Out of 10 crystals of space group P3_221, we want the one with a density of 8.204 g/cm³ within 0.200 g/cm³. The density comes from r2SCAN calculations in VASP 6.6.1, done candidate by candidate. The table below lists the mean atomic mass of each candidate, which is already known.

| candidate | mean atomic mass (u) |
|---|---|
| HfO2 | 70.16 |
| HgSe | 139.78 |
| CO2 | 14.67 |
| TiO2 | 26.62 |
| Te | 127.60 |
| SiSe2 | 62.01 |
| HgTe | 164.09 |
| HgS | 116.33 |
| GeO2 | 34.88 |
| SnO2 | 50.24 |

A useful guide for crystals of space group P3_221: in earlier results, a higher mean atomic mass mostly came with a higher density. We choose candidates with this in mind. For TiO2, the first candidate, the density is 2.236 g/cm³. The result is below the target. We move to a higher mean atomic mass and pick HgTe (164.09 u), which gives 8.316 g/cm³. That meets the target of 8.204 g/cm³ within the tolerance, and the search stops here.